The aim of this numerical experiment is to find, among 9 crystals of space group R-3m, one whose longitudinal speed of sound is 3.4 km/s within 0.2 km/s. The longitudinal speed of sound is calculated with PBEsol in SIESTA, one candidate at a time.

The candidates are listed below together with their mean atomic mass, which is known beforehand.

| candidate | mean atomic mass (u) |
|---|---|
| InPb | 161.01 |
| Pd3Bi2Te2 | 141.77 |
| Y2C | 63.27 |
| BP | 20.89 |
| Cu2BrCl | 60.61 |
| ZnPbS2 | 84.17 |
| Ba2PBr | 96.38 |
| MgPb | 115.75 |
| AlNi | 42.84 |

Earlier results for crystals of space group R-3m show that those with a higher mean atomic mass mostly have a lower longitudinal speed of sound, and this guides the choice of the next candidate. We begin with Cu2BrCl, and the calculation gives 3.8 km/s. To bring the value down toward the target, a crystal with a higher mean atomic mass is chosen next: Y2C, at 63.27 u, which gives 4.7 km/s. For Y2C the result departs from the target instead of approaching it, so the mean atomic mass cannot be all that matters. The search goes on from here. Since the result lies above the target, we turn to a crystal with a higher mean atomic mass, namely Ba2PBr at 96.38 u. It gives 3.5 km/s. With this value inside the tolerance, the crystal sought has been found, and the search ends after three runs.